For BN (wurtzite), the question was at which uniaxial strain along z its pressure would equal 13.3 GPa, within 0.5 GPa. It was answered with PBEsol calculations run in the unnamed plane-wave code. The settings open to the runs were limited to -3, -2.4, -1.8, -1.2 and -0.6 %.

The first calculation was done at -2.4 % and gave 10.2 GPa. The value so far was too low. Since stretching a crystal lowers the pressure in it, the next run used -3 %, which gave 13.0 GPa. The result matched the target of 13.3 GPa within the tolerance, and no further runs were made.